This section searches for the biaxial strain in the (0001) plane that gives Ga2AsP (R3m) a density of 4.653 g/cm³, within 0.010 g/cm³, using MACE-MPA-0 in MACE 0.3.16. The workflow can run calculations only at -1, 0, +1 and +2 %.

A first run at 0 % yields 4.587 g/cm³.

So far the result is too low, and stretching a crystal usually lowers its density. The search therefore moves to -1 %, on the side that corrects this, and obtains 4.652 g/cm³.

The result is within the tolerance, which ends the search.